Among 9 crystals of two elements I want to find one with a minimum direct gap of 1.08 eV, within 0.20 eV. The minimum direct gap is computed with PBE+D3(BJ) in the unnamed plane-wave code for one candidate after another.

From earlier calculations I already know the mean nearest-neighbour distance of each candidate:

```json
[
  {"candidate": "PbF4 (I4/mmm)", "mean nearest-neighbour distance (Å)": 2.0652},
  {"candidate": "BN (wurtzite)", "mean nearest-neighbour distance (Å)": 1.5593},
  {"candidate": "SnF4 (I4/mmm)", "mean nearest-neighbour distance (Å)": 1.9687},
  {"candidate": "SiC (wurtzite)", "mean nearest-neighbour distance (Å)": 1.8798},
  {"candidate": "AsF5 (I4/m)", "mean nearest-neighbour distance (Å)": 1.7531},
  {"candidate": "AsCl5 (P2_1/c)", "mean nearest-neighbour distance (Å)": 2.2016},
  {"candidate": "GeF4 (I4/mmm)", "mean nearest-neighbour distance (Å)": 1.7945},
  {"candidate": "Sb2Se3 (C2/m)", "mean nearest-neighbour distance (Å)": 2.6631},
  {"candidate": "InSe (P-6m2)", "mean nearest-neighbour distance (Å)": 2.6606}
]
```

I rely on a pattern seen earlier for crystals of two elements: those with a larger mean nearest-neighbour distance mostly show a smaller minimum direct gap.

The first candidate is BN. It gives 8.31 eV. Since the value lies above the target, I choose a crystal with a larger mean nearest-neighbour distance. This is Sb2Se3 (2.6631 Å), which gives 0.17 eV. From a linear estimate based on the last two results, the target should lie near a mean nearest-neighbour distance of 2.5397 Å. The closest remaining candidate is InSe (2.6606 Å). It gives 0.29 eV. Too low, then. I move to AsCl5, whose mean nearest-neighbour distance is smaller at 2.2016 Å, and get 1.47 eV. After four runs, I have to stop the search here. From the results so far and the rule that guided it, the crystal I want should have a mean nearest-neighbour distance between 2.2016 Å and 2.6606 Å, but none of the candidates I have not yet tried falls in that range. The closest I came was AsCl5, with 1.47 eV.